**Finding the pressure at which GaBAs2 (R3m) reaches a target mean nearest-neighbour distance**

At which pressure does the mean nearest-neighbour distance of GaBAs2 (R3m) reach 2.17 Å, within 0.01 Å? Calculations with LDA in SIESTA 5.4.2 answer this. Calculations can be done at 0, 3, 6 and 12 GPa and at no other setting.

Starting at 3 GPa, the result is 2.15 Å. It is known that pressure usually brings the atoms closer together. With the current value too low, the search continues at 0 GPa, which yields 2.17 Å. The search ends here, after two runs: 0 GPa gives 2.17 Å, close enough to 2.17 Å.